# Biaxial strain in the (0001) plane needed for a chosen density in TaWSe2S2 (P-6m2)

I want the biaxial strain in the (0001) plane at which the density of TaWSe2S2 (P-6m2) reaches 7.94 g/cm³, within 0.03 g/cm³. I calculate it with r2SCAN+D3(BJ) in VASP. Only -1.5, 0, +1.5 and +3 % can be computed, so I stay with those.

First run, at 0 %: 8.14 g/cm³. The value so far is too high. Since stretching a crystal usually lowers its density, I moved to +3 %, which gave 7.74 g/cm³. Drawing a straight line through the last two results, I expect the target at about +1.5 %. At +1.5 %, the nearest setting, the result is 7.94 g/cm³. This is close enough to 7.94 g/cm³. The search ends after three runs.